The minimum optical phonon frequency of 8 crystals of space group R3m is calculated one candidate at a time, with MACE-MPA-0+D3(BJ) in MACE, until one reaches 75 cm⁻¹ within 1 cm⁻¹. The candidates and their known mean atomic mass are as follows.

| candidate | mean atomic mass (u) |
|---|---|
| BiSbSe3 | 114 |
| InS | 73 |
| As2Te2S | 87 |
| Sb2Te2S | 106 |
| CaMgPI | 56 |
| Bi2Te2S | 141 |
| ScBiTe2S | 108 |
| Sc2Te2Se | 85 |

For crystals of space group R3m, earlier results link a higher mean atomic mass to a lower minimum optical phonon frequency in most cases. The choice follows this rule.

Starting with Bi2Te2S gives a minimum optical phonon frequency of 44 cm⁻¹.

The result lies below the target, so As2Te2S is tried next, as its mean atomic mass is lower (87 u). It gives 13 cm⁻¹.

The result for As2Te2S moved away from the target, against the rule of thumb, so mean atomic mass is not all that counts. To bring the value up, CaMgPI is taken next, with a lower mean atomic mass of 56 u. It gives 76 cm⁻¹.

This is within the tolerance, and the search stops at this crystal after three runs.